Finding a match for a given band gap in crystals that contain aluminium

This memo tracks a search over 11 crystals that contain aluminium. Target band gap: 4.407 eV, within 0.200 eV. Runs use r2SCAN+rVV10 in VASP, one crystal at a time. The crystal structures were relaxed beforehand with PBE.

Candidates and their known mean atomic mass:

```
candidate   structure  mean atomic mass (u)
AlPt            P2_13                   111
Al3Ni            R-3m                    35
AlAsO4         P3_221                    28
Al6Sb3AsP2         Cm                    55
Al8GaInP10         Cm                    36
AlGaInN3         Pmm2                    42
AlGaSbN          P3m1                    58
Al5In            C2/m                    42
YAlO3              Cc                    33
GaAlSb2          P3m1                    85
Mg2VAlO6           Cc                    22
```

Earlier results for crystals that contain aluminium show that a higher mean atomic mass mostly goes with a smaller band gap. This guides the choice.

AlPt is calculated first and gives 0.000 eV. Too low. We choose AlGaInN3, with a lower mean atomic mass of 42 u. It gives 1.383 eV. Too low, so we look for a lower mean atomic mass. AlAsO4 has 28 u. It gives 4.356 eV. Result accepted: AlAsO4, with 4.356 eV. Total: three runs.